Among 10 crystals that contain germanium, we look for one whose band gap comes to 2.295 eV, allowing 0.090 eV either way. We calculate the band gap with GFN1-xTB in tblite, one crystal at a time. The following table gives the mean atomic mass of each candidate. These values are known before the search begins.

| candidate | mean atomic mass (u) |
|---|---|
| SiGe2 (Cmcm) | 58 |
| Si4Ge3Sn (P3m1) | 56 |
| HfSi5Ge2C4 (Pmm2) | 43 |
| GeC7 (P-43m) | 20 |
| GeSnC12 (R3m) | 24 |
| ZrSi4GeN8 (C2/m) | 28 |
| Si5Ge2Sn (P3m1) | 51 |
| TaSi3Ge3C (P3m1) | 62 |
| Si5Ge5SnC (Pm) | 53 |
| HfSi4GeN8 (P1) | 34 |

Earlier calculations on crystals that contain germanium show a trend that guides our choice: crystals of this kind with a higher mean atomic mass mostly have a smaller band gap. We start with SiGe2, whose band gap comes out as 0.163 eV. Too low. So the next pick has a lower mean atomic mass. HfSi4GeN8, with 34 u, gives 2.279 eV. This matches the target of 2.295 eV, so this crystal is the one we were looking for. The search took two runs.